Out of 12 crystals that contain aluminium, we wanted the one whose band gap is 6.4 eV, give or take 0.1 eV. Each candidate was calculated in turn with HSE06, using VASP 6.6.1. The crystal structures themselves had been relaxed beforehand with a different method, PBEsol. The mean atomic mass of every candidate was known beforehand. Here it is:

| candidate | structure | mean atomic mass (u) |
|---|---|---|
| Al2GaP3 | Cm | 36 |
| NbCr2AlSe6 | R3 | 70 |
| Al2SbAs | Ima2 | 63 |
| Na2AlH4ClO4 | P4/nmm | 15 |
| Al2CdS4 | spinel | 42 |
| Sc2Al3B3N8 | Pm | 20 |
| AlIn2Sb3 | C222_1 | 104 |
| AlBP2 | R3m | 25 |
| AlGa2InO6 | P-3m1 | 38 |
| Sc2AlN3 | I4/mmm | 26 |
| GaAlAs2 | Pmn2_1 | 62 |
| Al2In3Sb5 | I-4m2 | 101 |

A helpful pattern from earlier work on crystals that contain aluminium is that those with a higher mean atomic mass mostly have a smaller band gap. We can use that to decide which candidate to try. The first candidate is Al2SbAs, and its band gap comes out at 1.2 eV. That is too low, so the next candidate should have a lower mean atomic mass: Na2AlH4ClO4, with a mean atomic mass of 15 u. It gives 6.4 eV. This is close enough to the target of 6.4 eV, so the search ends here, after two runs.